## GaPO4 (P3_121): reaching a target volume per atom by varying the biaxial strain in the (0001) plane

The question here is at which biaxial strain in the (0001) plane the volume per atom of GaPO4 (P3_121) reaches 13.609 Å³, within 0.030 Å³. Calculations with PBE in VASP 6.6.1 answer it. Keep in mind that we can only run the calculations at -1.5, -0.75, 0, +0.75 and +1.5 %, so the answer has to be one of those settings.

At +1.5 %, the starting point, the result is 13.896 Å³. The current result is too high, and stretching a crystal usually gives it more volume. Putting those two together, the next setting to try was +0.75 %. It gave 13.745 Å³. A straight line through the last two runs reaches the target at about +0.07 %. The nearest setting available is 0 %, which gives 13.592 Å³. This result is within the tolerance, which ends the search.